## Target mean nearest-neighbour distance: a search through crystals that contain tin

Task: find which of 11 crystals that contain tin had a mean nearest-neighbour distance of 1.988 Å, within 0.030 Å. The mean nearest-neighbour distance was calculated with PET-OMat-S in UPET, one candidate at a time.

The table gives the known mean atomic mass of every candidate.

\begin{tabular}{lr}
\hline
candidate & mean atomic mass (u) \\
\hline
Cr2Pt2SnSb (R3m) & 122.44 \\
Ag2SnPbSe4 (I-4) & 107.19 \\
SnO2 (P4\_2/mnm) & 50.24 \\
La2MnSnO6 (C2/m) & 54.75 \\
CuAgPdSn (Pmmm) & 99.14 \\
Al6AuSn (P4/mmm) & 59.70 \\
Rb2SnPbBr6 (P4/mmm) & 97.63 \\
HfNiSn (half-Heusler) & 118.63 \\
SnPb (P-6m2) & 162.95 \\
Ge7Sn3 (R3m) & 86.45 \\
NbSnH4 (R-3m) & 35.94 \\
\hline
\end{tabular}

The next candidate was chosen using earlier results for crystals that contain tin, in which a higher mean atomic mass mostly came with a larger mean nearest-neighbour distance.

Run 1 was on Cr2Pt2SnSb. The mean nearest-neighbour distance came to 2.680 Å.

Since the value was too high, the next candidate needed a lower mean atomic mass. La2MnSnO6, at 54.75 u, was run and gave 2.147 Å.

Result too high. Moved to a lower mean atomic mass with NbSnH4 (35.94 u): 2.003 Å.

The value fell within the tolerance, so the search ended with this crystal.